The target is a density of states near the Fermi level of 0.786 states/eV per atom for EuB6 (Pm-3m), with a tolerance of 0.005 states/eV per atom. The biaxial strain in the (001) plane is varied, and each setting is calculated with WC in FLEUR. These calculations start from structures relaxed with a different method, PBEsol. Only the values 0, +1, +2 and +3 % can be sampled in the calculations.

A first run at +1 % yields 0.819 states/eV per atom. Too high so far. To find the direction, a second run is made at +3 %, giving 0.886 states/eV per atom. The last two runs, joined by a straight line, point to about 0.0 %. At 0 %, the nearest available setting, the result is 0.786 states/eV per atom. This is within the tolerance of the target. The search ends here.

The following table gives all runs above, in the sequence in which they were made.

```
strain (%)  DOS within 0.2 eV of the Fermi level (states/eV per atom)
1                                                               0.819
3                                                               0.886
0                                                               0.786
```